Goal: a minimum direct gap of 1.481 eV for GaAl3N4 (Pm-3m), within 0.020 eV, by choice of biaxial strain in the (001) plane. The runs are done with PBE in CP2K. Only the settings 0, +0.75, +1.5 and +2.25 % are available for runs.

The first run, at 0 %, gives 1.800 eV. The first result, taken at an end of the range, was too high. This leaves only one direction open. Running with +1.5 % gives 1.593 eV.

A straight line through the last two points hits the target at about +2.31 %. At +2.25 %, the closest available, we obtain 1.495 eV. The deviation from the target of 1.481 eV is within the tolerance, so no further runs are needed.

The table below lists all runs described above, in the order in which they were made.

| strain (%) | minimum direct gap (eV) |
|---|---|
| 0 | 1.800 |
| 1.5 | 1.593 |
| 2.25 | 1.495 |